Calculations with PBE in GPAW 26.7.0 are used to locate the biaxial strain in the (001) plane at which the density of FeCoB (Ima2) reaches 8.05 g/cm³ to within 0.01 g/cm³. Runs are limited to -3, -2, -1 and 0 %, and no intermediate settings are available.

Starting at 0 %, we obtain 7.78 g/cm³.

So far the value is too low. It is known that stretching a crystal usually lowers its density. The search therefore moves to -1 %, which gives 7.87 g/cm³.

The last two results define a straight line that meets the target at about -3.0 %. At -3 %, the nearest setting available, the value is 8.05 g/cm³.

This lies within the tolerance, and the search is complete after three runs in total.